At what pressure is the lattice parameter c of MgCdS2 (R-3m) equal to 18.1334 Å, within 0.0300 Å? We settle this with PET-OMAD-S calculations in UPET 0.3.1. Keep in mind that the runs are limited to 0, 4, 8 and 12 GPa.

Starting at 0 GPa, we obtain 18.3895 Å. So far the result is too high. We know that pressure usually shortens the lattice parameters. That points us to 8 GPa, and this run gives 17.8996 Å. A linear estimate from the last two points puts the target near 4.2 GPa, so we run at 4 GPa, the closest setting, and get 18.1195 Å. With 18.1195 Å at 4 GPa, we have reached the target of 18.1334 Å after three runs.